Question: which of 12 crystals of space group R3m that contain iodine has a formation energy of −0.953 eV/atom, within 0.040 eV/atom? The formation energy is calculated for one candidate at a time with PET-OMat-S in UPET.

The table below lists the volume per atom of each candidate, taken from earlier calculations.

```
candidate,volume per atom (Å³)
NaGeI3,47.576
CuAuI2,31.210
NiAgPI,21.066
NiAgAsI,22.351
MgZnIN,17.495
ZnCdIN,19.494
CsGeI3,46.167
Li2IBr,29.395
Cu2IBr,25.608
KGeI3,46.203
CrCuAsI,22.705
Mg2AsI,33.134
```

Guided by earlier results for crystals of space group R3m that contain iodine, where a larger volume per atom mostly came with a lower formation energy, the search picks candidates accordingly.

ZnCdIN was calculated first and gives 0.187 eV/atom. Too high. Moving to a larger volume per atom, the next candidate is CsGeI3 (46.167 Å³), which gives −0.970 eV/atom. The crystal meets the requirement, so no further candidates are checked. Total: two runs.